Among 11 tin-doped crystals, we look for a substitution energy of 1.8 eV, allowing a tolerance of 0.1 eV. The substitution energy is computed with MACE-MPA-0 in MACE, one candidate at a time. As a starting point, the table below gives the distance to the site's neighbours of each candidate, taken from earlier calculations.

| candidate | crystal structure | defect | mean distance to neighbours (Å) |
|---|---|---|---|
| In2SbP | R3m | Sn-doped, cell of 28 atoms | 2.781 |
| La2GaIn | P4/mmm | Sn-doped, cell of 32 atoms | 3.337 |
| ZrAl3 | I4/mmm | Sn-doped, cell of 32 atoms | 2.952 |
| GaIn2Sb2As | P3m1 | Sn-doped, cell of 24 atoms | 2.749 |
| AlPt2 | Pnma | Sn-doped, cell of 24 atoms | 2.774 |
| AlCo | CsCl type | Sn-doped, cell of 32 atoms | 2.528 |
| IrGe4 | P3_121 | Sn-doped, cell of 30 atoms | 2.721 |
| Al2SiO5 | Pnnm | Sn-doped, cell of 32 atoms | 2.106 |
| Zr3Nb2Ga3 | P6_3/mcm | Sn-doped, cell of 32 atoms | 2.976 |
| GaBO3 | R-3c | Sn-doped, cell of 40 atoms | 2.097 |
| Ga2InSb2As | P3m1 | Sn-doped, cell of 24 atoms | 2.741 |

In tin-doped crystals, as earlier results show, those with a larger distance to the site's neighbours mostly have a lower substitution energy. The search is directed accordingly.

For Sn-doped Ga2InSb2As, the first candidate, the substitution energy comes out as 0.5 eV.

The result lies below the target. Moving to a smaller distance to the site's neighbours, we calculate Sn-doped AlCo (distance to the site's neighbours 2.528 Å) and find 1.8 eV.

This value agrees with the target of 1.8 eV within the tolerance, so this crystal is the one looked for.